Which of 10 crystals that contain ruthenium has a maximum zone-centre phonon frequency without LO shift of 267.0 cm⁻¹, within 10.0 cm⁻¹? We answer this by calculating the maximum zone-centre phonon frequency without LO shift of one candidate after another with MACE-MPA-0 in MACE 0.3.16. For each candidate, the bulk modulus from earlier calculations is given below.

```
candidate           bulk modulus (GPa)
Al2CoRu (P4mm)                   186.6
CaRu2PbO6 (Imm2)                 156.7
LaRu2BiO6 (R3)                   135.0
V7Ru (Im-3m)                     207.1
Ba2HfRuO6 (P4/mmm)               164.0
Co3PtRuSi10 (Imm2)               165.3
TiRu2W (P4/mmm)                  279.3
Fe3Ru3S8 (R-3m)                  109.7
NiRu3 (Cmc2_1)                   302.8
Co3PdRuSi10 (Imm2)               166.6
```

For crystals that contain ruthenium, earlier results indicate that the maximum zone-centre phonon frequency without LO shift is mostly lower where the bulk modulus is higher. This trend guides the search.

For CaRu2PbO6, the first candidate, the maximum zone-centre phonon frequency without LO shift comes out as 531.6 cm⁻¹. Being above the target, the result calls for a higher bulk modulus. The next candidate, NiRu3 at 302.8 GPa, gives 216.0 cm⁻¹. From the last two results, a linear estimate suggests a bulk modulus of about 279.2 GPa. Among the remaining crystals, TiRu2W (279.3 GPa) is closest, and its value is 270.8 cm⁻¹. This crystal meets the target, and no further candidates are examined.